# Finding the share of Cu replaced by Ag that gives CuI (zinc blende) a target Poisson's ratio

The goal is a Poisson's ratio of 0.3684, within 0.0030, for CuI (zinc blende), and the setting we vary is the share of Cu replaced by Ag. All runs use PBEsol in VASP 6.6.1. The settings open to us are 0, 25, 50, 75 and 100 %, and no runs are possible in between.

The first run, at 75 %, gives 0.3991. This is too high, and a single run does not tell us which way to go, so a second run is made at 50 %. It gives 0.3846. From a straight line through the previous two points, the target should lie at roughly 22 %. Running at the nearest setting, 25 %, gives 0.3703. With that, the result sits within the tolerance of the target, and the search closes after three runs.